This part of the report searches 14 crystals that contain bismuth for one with a formation energy of -1.957 eV/atom, within 0.080 eV/atom, and the formation energy of each candidate is calculated in turn with PBE in the unnamed plane-wave code. The following table gives the mean atomic mass of each candidate, which was known before the search.

\begin{tabular}{lrr}
\hline
candidate & structure & mean atomic mass (u) \\
\hline
Ba2BiSbO6 & R-3 & 70.14 \\
Al6BiSb5 & P-4m2 & 81.64 \\
Al3In3Bi3AsP2 & Cm & 99.10 \\
BiFeO3 & R3c & 62.56 \\
NiBiSO2 & P4mm & 66.35 \\
NaBiO2 & P6\_3/mmc & 65.99 \\
PbBi & R-3m & 208.09 \\
YAl2BiO6 & R32 & 44.78 \\
In2Ni3Bi2 & C2/m & 117.67 \\
FeSnBi2O6 & Cm & 68.85 \\
Ga3InBi4 & Cm & 144.99 \\
Pb3Bi2 & P-3m1 & 207.91 \\
La4Bi3Sb & Pm-3m & 163.04 \\
Rb6BiAs & P4/mmm & 99.59 \\
\hline
\end{tabular}

The choice of candidates was guided by earlier results for crystals that contain bismuth, which show that those with a higher mean atomic mass mostly have a higher formation energy as well.

I started with Pb3Bi2, and its formation energy comes out as 0.027 eV/atom. This is too high, so the next candidate should have a lower mean atomic mass: Ba2BiSbO6, with a mean atomic mass of 70.14 u, which gives -2.010 eV/atom. That is within the tolerance, which identifies this crystal as the one being searched for.